Searching crystals that contain lanthanum for a wanted refractive index

The goal is a refractive index of 2.37, within 0.03. The candidates are 8 crystals that contain lanthanum. We calculate them one after the other with LDA, using Quantum ESPRESSO 7.5. Before these calculations, the structures were relaxed with a different method, PBEsol.

The table below shows the minimum direct gap for each candidate. These values come from earlier calculations.

| candidate | structure | minimum direct gap (eV) |
|---|---|---|
| Cs2LiLaCl6 | Fm-3m | 4.820 |
| LaCuSO | P4/nmm | 1.551 |
| LaCl3 | P6_3/m | 4.001 |
| Cs2NaLaCl6 | Fm-3m | 4.984 |
| LaYO3 | P3m1 | 4.316 |
| RbLaO2 | R-3m | 3.279 |
| La2O3 | P6/mmm | 1.857 |
| La2O3 | P-3m1 | 3.837 |

Which candidate comes next? For crystals that contain lanthanum, earlier results help. A larger minimum direct gap there mostly means a lower refractive index.

1. For Cs2LiLaCl6, the first candidate, the refractive index is 1.75.
2. This falls short. We try La2O3 (P6/mmm), with a smaller minimum direct gap of 1.857 eV. It gives 1.93.
3. Too low. We move to a smaller minimum direct gap and choose LaCuSO, whose minimum direct gap is 1.551 eV. The result is 2.77.

After three runs, no crystal was found. The results point to a minimum direct gap from 1.551 eV to 1.857 eV. None of the remaining candidates falls in this window. LaCuSO came closest, at 2.77.